Among 11 point defects in crystals that contain nitrogen, the one with a defect formation energy of 4.1 eV, within 0.3 eV, is sought. The defect formation energy is calculated for one candidate at a time, with r2SCAN in the unnamed plane-wave code.

The outward shift of the neighbours of each candidate is known from earlier calculations. The values are listed below.

| candidate | crystal structure | defect | mean outward shift of neighbours (Å) |
|---|---|---|---|
| Ga2In2AsN3 | R3m | N vacancy (next to 1 Ga), cell of 31 atoms | -0.434 |
| ZrHfN2 | P-6m2 | N vacancy, cell of 47 atoms | 0.036 |
| Sc2AlGaN4 | I-4 | Al vacancy, cell of 31 atoms | 0.477 |
| Hf3TiN4 | C2/m | Hf vacancy (site 3 of 4), cell of 47 atoms | 0.057 |
| Si3Ge3N8 | Cc | Ge vacancy (site 1 of 3), cell of 27 atoms | 0.252 |
| Zr3SiGe2N8 | Imm2 | N vacancy (next to 1 Ge and 3 Zr), cell of 27 atoms | 0.024 |
| HfN | NiAs type | Hf vacancy, cell of 35 atoms | 0.104 |
| ZrSi3Ge2N8 | Cc | Si-on-Ge antisite (site 1 of 2), cell of 28 atoms | -0.082 |
| NbMoN2 | P-6m2 | Nb vacancy, cell of 35 atoms | 0.086 |
| Hf2Ti2C3N | R-3m | Ti vacancy, cell of 31 atoms | 0.106 |
| Ta2CN | Cmc2_1 | Ta vacancy, cell of 31 atoms | 0.157 |

Earlier results for point defects in crystals that contain nitrogen show that those with a larger outward shift of the neighbours mostly have a higher defect formation energy. This is used to guide the choice. The first candidate is the N vacancy in ZrHfN2. Its defect formation energy comes out as 3.7 eV. Too low a value is found. Next comes the Hf vacancy in Hf3TiN4, whose outward shift of the neighbours is larger, at 0.057 Å. The result is 2.1 eV. The result for the Hf vacancy in Hf3TiN4 does not follow the rule of thumb. It is further from the target. More than the outward shift of the neighbours must matter. The search continues. Since the value falls short, the next candidate is the Ta vacancy in Ta2CN, whose outward shift of the neighbours of 0.157 Å is larger. The result is 4.0 eV. This crystal is accordingly the one looked for, and no further crystals are examined.